## Which of the crystals of space group Cmc2_1 has the wanted maximum zone-centre phonon frequency without LO shift

Candidates are 8 crystals of space group Cmc2_1. Want maximum zone-centre phonon frequency without LO shift at 445.66 cm⁻¹, within 20.00 cm⁻¹. PBEsol in VASP 6.6.1, one at a time.

Earlier calculations give the bulk modulus of each candidate. They are listed below.

```
candidate  bulk modulus (GPa)
Al3PN2                  151.5
Li2PbO3                  57.4
Ti2N2O                  102.2
Li2S3                    28.5
Ge2N2O                   79.9
CdHg2SeS2                56.9
Li2SnO3                  60.3
Li2SiO3                  79.4
```

Earlier results on crystals of space group Cmc2_1: bulk modulus and maximum zone-centre phonon frequency without LO shift mostly rise together. A higher bulk modulus usually means a higher maximum zone-centre phonon frequency without LO shift. This guides which candidate to try.

1. First candidate: CdHg2SeS2. Maximum zone-centre phonon frequency without LO shift: 281.02 cm⁻¹.
2. This is below the target, so a crystal with a higher bulk modulus is next: Ge2N2O, with 79.9 GPa. It gives 881.83 cm⁻¹.
3. From the last two results, a straight line points to a bulk modulus of about 63.2 GPa. Ran Li2SnO3 (60.3 GPa): 678.46 cm⁻¹.
4. The value is too high. With a lower bulk modulus of 57.4 GPa, Li2PbO3 is next and gives 591.26 cm⁻¹.

End of search. Going by the results and the rule used, the bulk modulus we want is between 56.9 GPa and 57.4 GPa. No candidate left to try is in that window. Nearest so far: Li2PbO3 (591.26 cm⁻¹).